Which of the crystals of four elements has the effective hole mass we need

The question was which of these 12 crystals of four elements reaches an effective hole mass of 1.90 mₑ, give or take 0.06 mₑ. I worked through them one by one with HSE06 in VASP 6.6.1. The crystal structures I started from were relaxed with r2SCAN.

I already had the minimum direct gap of every candidate from previous calculations, listed below.

```
candidate	structure	minimum direct gap (eV)
CdCu2GeTe4	I-4	0.6
BaHfAs2O8	P-3m1	5.9
Al4SbAs2P	P-42m	1.2
Al2InAsP2	P3m1	2.5
TiSi2GeO8	Pm	3.0
CuSiAsS	R3m	1.3
YSc2In2N5	R3m	2.8
Si2GeSnO8	Pm	4.3
CaCdC2O6	R-3	6.4
LaZnPO	R-3m	2.0
Al2BAsP2	P3m1	1.4
ZrSi2GeO8	Pm	3.2
```

Among crystals of four elements, a larger minimum direct gap has mostly gone with a larger effective hole mass in earlier results. I let that steer which candidate to try.

The first candidate was CaCdC2O6. Its effective hole mass is 2.01 mₑ. That was too high. I tried BaHfAs2O8 next, with a minimum direct gap of 5.9 eV, which is smaller, and found 1.87 mₑ. That makes this the crystal I was after, matching 1.90 mₑ closely enough.